Using PBEsol as run in VASP, calculations are performed for Si (P6_3/mmc) at several values of the biaxial strain in the (0001) plane until its minimum direct gap lies within 0.04 eV of 0.43 eV. For this question, the available settings are 0, +1.2, +2.4 and +3.6 %. Runs at any setting in between cannot be made.

The first calculation, at +3.6 %, gives 0.34 eV. The search began at one of the two extreme settings, and the value obtained there was too low. This leaves only the settings on a single side as options, and +1.2 % was run next. It gave 0.75 eV. Since the results at +1.2 % and +3.6 % bracket the target, a setting between them, +2.4 %, is tried next and gives 0.54 eV. Between the neighbouring settings +2.4 % and +3.6 %, the result passes through the target of 0.43 eV, but neither setting itself lies within the tolerance. A straight line between their results suggests the target would be reached at about +3.1 %. The closest actual result is that of +3.6 %, namely 0.34 eV.